The task is to determine the biaxial strain in the (001) plane that brings the maximum zone-centre phonon frequency without LO shift of SnSiO4 (Cmmm) to 788.27 cm⁻¹ within 3.00 cm⁻¹. All runs use PBEsol in VASP. The accessible settings are limited to 0, +1, +2 and +3 %.

A first calculation at 0 % returns 826.27 cm⁻¹. The extreme setting used first gave a value above the target, so the search continues on one side only, with +2 %. The result is 787.03 cm⁻¹. This is within tolerance of the target, and the search ends.